Using Quantum ESPRESSO 7.5 with PBEsol, we search for the share of Sc replaced by Li giving Sc (hcp) a density of states near the Fermi level of 0.447 states/eV per atom, within 0.060 states/eV per atom. We can run at 0, 25, 50, 75 and 100 % only.

Starting at 75 %, the calculation yields 0.899 states/eV per atom. The value is above the target. With only one point, the direction is unclear, so we try 25 % and get 1.423 states/eV per atom. Turning back to the other side, a run at 100 % returns 0.469 states/eV per atom. That is close enough to the target of 0.447 states/eV per atom, and the search stops here.